Question: at which biaxial strain in its plane does the electron affinity of Bi2S3 (single layer) come to 5.70 eV, within 0.03 eV? I answer it with PBEsol calculations in VASP. My choice is limited to 0, +1.2, +2.4 and +3.6 %.

I begin with 0 % and get 5.36 eV. Since the first run sat at an extreme setting and gave too low a value, only one direction is left to search. The next run used +2.4 %. It gave 5.65 eV. Right way, too small a step. I try +3.6 %, which gives 5.78 eV. No setting meets the tolerance. The target lies between the results of +2.4 % and +3.6 %, but neither is close enough. The closer one is +2.4 %, with 5.65 eV. A straight line between the two results reaches 5.70 eV at about +2.9 %.